At which strain along [1-100] under uniaxial stress does the uniaxial stress of AuSn (NiAs type) come to 0.74 GPa, within 0.08 GPa? This is determined below with PBEsol in CP2K. The settings considered here are restricted to -2, -1, +1 and +2 %.

Starting at -1 %, the calculation gives -0.42 GPa. It is known that more stretching needs more tensile stress. With the current value too low, the calculation was therefore repeated at +1 %, which yielded 0.38 GPa. From a straight line through the two most recent results, the target is expected at about +1.9 %. The run is made at +2 %, the nearest available setting, and gives 0.74 GPa. The target is thus reached within the tolerance, and the search was completed after three runs.